### Finding the biaxial strain in the (100) plane that gives KNaTaNbO6 (Pmmm) a chosen volume per atom

The task is to find the biaxial strain in the (100) plane at which the volume per atom of KNaTaNbO6 (Pmmm) reaches 12.82 Å³, within 0.02 Å³. Calculations with MACE-MPA-0 in MACE answer it. Only -2.4, -1.6, -0.8 and 0 % can be used. Other settings are not available for runs.

The first run is at 0 %. It gives 12.98 Å³. So far the result is too high. Since stretching a crystal usually gives it more volume, the search moves to -1.6 %. That run gives 12.65 Å³. The last two runs define a straight line. It meets the target near -0.78 %. The run is made at -0.8 %, the nearest setting, and gives 12.82 Å³. That is close enough to 12.82 Å³. No further runs are needed.